### Screening of crystals that contain cobalt by Debye temperature

Sought: a crystal among 10 crystals that contain cobalt whose Debye temperature is 490 K, within 10 K. The Debye temperature is obtained with PET-OMat-S in UPET 0.3.1, for one candidate at a time. For each candidate, the volume per atom had already been calculated. These values are collected in the table below.

| candidate | structure | volume per atom (Å³) |
|---|---|---|
| Ba2Mg3ZrHfCo2 | Pm | 25.272 |
| NbCo2Ag | Pm-3m | 14.238 |
| CaCoNiSn2 | I-4m2 | 20.658 |
| CaMgCo4S8 | F-43m | 17.655 |
| CoRuSiGe | Pm | 13.523 |
| CoNi7 | Fm-3m | 10.773 |
| HfFeCo3Ni3 | P4mm | 11.951 |
| Co3Ni2Ru3 | Pmm2 | 11.769 |
| Co3Pb2 | R-3m | 17.047 |
| AlCoNiPt | Pmm2 | 12.722 |

The choice was guided by earlier results for crystals that contain cobalt, in which the Debye temperature is mostly lower where the volume per atom is larger.

The calculation for the first candidate, CaCoNiSn2, yields 145 K. A crystal with a smaller volume per atom is required, as the last value is too low. CoNi7, whose volume per atom is 10.773 Å³, yields 488 K. The target of 490 K is matched within the tolerance by this crystal, and the search was closed after two runs.